### Target band gap in crystals of space group Pmm2

The question is which of 11 crystals of space group Pmm2 has a band gap of 4.314 eV, within 0.100 eV. The band gap is calculated with mBJ in VASP, one candidate after the other. Before these calculations, all structures had been relaxed with PBE. For all candidates, the mean atomic mass is known in advance:

```
candidate	mean atomic mass (u)
AlGaBiP	84
KScHf2O6	54
Ca2TiSnO6	34
ZrTiGe2O6	38
SrSn2PbO6	63
Hf3Si2Ge2SnO16	46
MgHgTeSe	108
Ba2ZrTiO6	51
Zn2Cd2GeSnO8	48
AlInAsP	62
KScTi2O6	28
```

Among crystals of space group Pmm2, a higher mean atomic mass mostly goes with a smaller band gap. Earlier results show this, and the search uses it.

We start with MgHgTeSe. It gives 1.156 eV. This is too low. So a crystal with a lower mean atomic mass is next: KScHf2O6, with 54 u. It gives 4.745 eV. A linear estimate from the last two results gives a mean atomic mass of about 60 u. The closest remaining candidate is AlInAsP, at 62 u. The result is 1.704 eV. The search ends without a match. Based on the results so far and the search rule, the wanted crystal should have a mean atomic mass between 54 u and 62 u. No untried candidate has a mean atomic mass in that range. The closest result was for KScHf2O6, with 4.745 eV.